The question for PbTe (rock salt) is which strain along [111] under uniaxial stress gives a band gap of 0.54 eV within 0.02 eV. Runs with PBEsol in VASP settle it. The setting can take the values 0, +1.2, +2.4 and +3.6 %, and runs at intermediate settings are not possible.

A first run at 0 % yields 0.65 eV.

Run one was made at the edge of the available settings. Its value was too high, which leaves settings on one side only. Setting +1.2 % comes next and gives 0.55 eV.

That meets the target of 0.54 eV within the tolerance. The search ends after two runs.